# Finding the share of As replaced by P at which Al5GaAs6 (Pmm2) reaches a target formation energy

We want a formation energy of −0.4894 eV/atom for Al5GaAs6 (Pmm2), within 0.0070 eV/atom. The setting to change is the share of As replaced by P. All runs are LDA calculations in CP2K. We can only run the calculation at 0, 16.7, 50, 83.3 and 100 %. No other settings are available.

The first setting is 0 %. It gives −0.4688 eV/atom.

The first run already sat at an end of the range and came out too high. So the search can only move in one direction. We try 16.7 % next. It gives −0.4886 eV/atom. That is within the tolerance, so the search stops here.